Crystals that contain manganese screened for a target density

From a set of 10 crystals that contain manganese, a crystal with a density of 11.3 g/cm³ (tolerance 0.2 g/cm³) is sought. The calculations are carried out with PET-OMat-S in UPET 0.3.1, for one candidate at a time.

The mean atomic mass of each candidate is already known and is listed below.

```
candidate            mean atomic mass (u)
MnFe2Co7Pt2 (Pmm2)                   80.8
MnCo3 (P4/mmm)                       57.9
Sr2MnFeO6 (Fm-3m)                    38.2
MnCdCu4Sn2S8 (Amm2)                  57.2
MnInCu4 (P6_3mc)                     70.7
Sr2MnO3 (C2/c)                       46.4
Cs4MnNi3F12 (R-3m)                   49.5
MnSnAs2O8 (C2/m)                     37.6
Mn2Co2N (Cmmm)                       48.3
MnFeSb2O6 (R3)                       45.0
```

The search is guided by earlier results for crystals that contain manganese: in these, a higher mean atomic mass is mostly accompanied by a higher density. Calculated first, MnCdCu4Sn2S8 gives a density of 4.5 g/cm³. Too low. The search turns to MnFe2Co7Pt2, whose mean atomic mass of 80.8 u is higher, and finds 11.2 g/cm³. The deviation from the target is within the tolerance, which identifies this crystal as the one sought.